Target: a density of 2.409 g/cm³ for C (R-3m), within 0.010 g/cm³. The biaxial strain in the (0001) plane is varied, and each run is calculated with rev-vdW-DF2 in VASP. Calculations are available only at -3.6, -2.4, -1.2 and 0 %.

We start at -1.2 % and obtain 2.348 g/cm³.

Because stretching a crystal usually lowers its density, a value that is too low points to the next setting, -3.6 %. It gives 2.479 g/cm³.

By linear estimate from the last two runs, the target lies at about -2.3 %. The run at -2.4 %, the nearest setting available, gives 2.412 g/cm³.

This is within tolerance of the target, 2.409 g/cm³, and the search ends after three runs.